Which strain along [0001] under uniaxial stress gives CrSi2 (P6_422) the mean nearest-neighbour distance we want?

Using LDA in SIESTA 5.4.2, I look for the strain along [0001] under uniaxial stress at which the mean nearest-neighbour distance of CrSi2 (P6_422) equals 2.39 Å, within 0.01 Å. I can only run the calculations at -2.4, -1.2, 0, +1.2 and +2.4 %, so the answer must be picked from these settings.

I start at 0 % and get 2.44 Å. With the value too high, I look at what we know: stretching a crystal usually moves its atoms apart. This points me to -1.2 %, and that run gives 2.42 Å. Drawing a straight line through the last two results, I expect the target near -3.0 %. I run the closest available setting, -2.4 %, and get 2.40 Å. This is within the tolerance of the target, so I stop here after three runs.